This search goes through 13 crystals that contain zinc looking for a density of 5.903 g/cm³ (tolerance 0.200 g/cm³). Each candidate is calculated on its own, using PET-MAD-S 1.6 in UPET 0.3.1. Here is the mean atomic mass for every candidate, known before the search:

| candidate | structure | mean atomic mass (u) |
|---|---|---|
| Zn3HgTe2Se2 | P3m1 | 101.2 |
| Zn2Ge | cubic Laves | 67.8 |
| Li2ZnAl | F-43m | 26.6 |
| K4ZnP2 | R-3m | 40.5 |
| Zn8Te3Se2S3 | Pm | 72.5 |
| LuZn3As2P | P-6m2 | 78.8 |
| ZnO | rock salt | 40.7 |
| ScZn2Te3Cl | P-6m2 | 84.9 |
| ZnSnAs2 | P3m1 | 83.5 |
| TiZnI6 | R-3 | 109.3 |
| MgZnF4 | I4_1/amd | 27.6 |
| Zn2Cd2HgSe5 | P3m1 | 95.1 |
| NbZn2BAs4 | I-4 | 66.8 |

Earlier work on crystals that contain zinc suggests a rule of thumb: where the mean atomic mass is higher, the density is mostly higher too. We follow it here. Run 1 is Zn8Te3Se2S3, and the density comes out as 5.112 g/cm³. Below target. Next is ScZn2Te3Cl, with a higher mean atomic mass (84.9 u). Result: 5.822 g/cm³. Good enough. ScZn2Te3Cl comes out at 5.822 g/cm³, so we stop here after two runs.